### Selecting from crystals of three elements by their transverse speed of sound

Using SG4 in VASP, we calculate the transverse speed of sound of 12 crystals of three elements one at a time until one comes to 5.0 km/s, within 0.1 km/s.

The table below gives the volume per atom for each candidate, as obtained in earlier calculations.

| candidate | structure | volume per atom (Å³) |
|---|---|---|
| Al2CoRu | P4/mmm | 12.30 |
| SrGeO3 | cubic perovskite | 11.03 |
| BaZrO3 | cubic perovskite | 14.62 |
| Sc2GaAg | P4/mmm | 19.00 |
| MgBe7C4 | P-43m | 7.49 |
| CaGeO3 | cubic perovskite | 10.46 |
| Ga2TeS2 | I4_1md | 24.91 |
| Sc2AlGa | P4/mmm | 18.55 |
| MgGeN2 | I-42d | 11.69 |
| BaGeO3 | cubic perovskite | 11.91 |
| Ga2In5N7 | R3m | 14.28 |
| Sc2GaCu | P4/mmm | 17.59 |

Earlier results for crystals of three elements show that those with a larger volume per atom mostly have a lower transverse speed of sound, and we use this to guide the choice. We start with SrGeO3, which gives 4.5 km/s. The value is too low. CaGeO3 has a smaller volume per atom, namely 10.46 Å³, so it comes next, giving 5.0 km/s. Its value matches the target of 5.0 km/s within the tolerance, so this is the crystal the search was meant to find.